I look among 8 crystals of space group R3 for one with a band gap of 1.205 eV within 0.200 eV, calculating each candidate in turn with MS2 in VASP. The calculations start from structures previously relaxed with PBEsol. I already have the mean atomic mass for every candidate, as listed here.

| candidate | mean atomic mass (u) |
|---|---|
| Ta3V3GaGe | 105 |
| ScAlGa2O6 | 31 |
| Mg2TiSiO6 | 22 |
| Ru4Si3Ge | 70 |
| Cd2GeSnO6 | 51 |
| Li2NbBiO6 | 41 |
| ScAlGaInSe6 | 73 |
| Zr3Hf3C2N2 | 86 |

I chose candidates with this in mind: among crystals of space group R3, earlier results show that the band gap is mostly smaller where the mean atomic mass is higher.

For Ru4Si3Ge, the first candidate, I get 0.322 eV. To bring the value up, I pick Cd2GeSnO6, with a lower mean atomic mass (51 u), and get 1.095 eV. This is the crystal I was looking for.